### Target longitudinal speed of sound across crystals of space group Imm2

Which of 11 crystals of space group Imm2 has a longitudinal speed of sound of 6.86 km/s, within 0.10 km/s? The longitudinal speed of sound is calculated with PET-OMAD-S in UPET, one candidate at a time. The table lists the known mean atomic mass of each candidate.

```
candidate    mean atomic mass (u)
In3AsP2                     80.22
Ga3AsP2                     57.67
Si9Ge                       32.54
Cd4HgTe3Se2                119.10
Al2In3Sb3N2                 79.17
Al2In3Sb3P2                 82.57
Al4GaIn2Sb7                 89.97
W4SiGe7                    105.99
Cd3TeSeS                    95.98
AlGaBSb3                    78.80
Ti2Ta2NbC5                  61.06
```

Earlier results for crystals of space group Imm2 show that a higher mean atomic mass mostly goes with a lower longitudinal speed of sound. This guides the choice. The first candidate is Cd3TeSeS, with a longitudinal speed of sound of 3.54 km/s. Too low, so the search moves to a lower mean atomic mass and takes Ga3AsP2 (57.67 u), which yields 5.31 km/s. Below the target. Next is Si9Ge, whose mean atomic mass is lower at 32.54 u, giving 7.53 km/s. After three runs, the search stops without a result. The results and the search rule place the wanted mean atomic mass between 32.54 u and 57.67 u. None of the untried candidates lies in this interval. The nearest value came from Si9Ge: 7.53 km/s.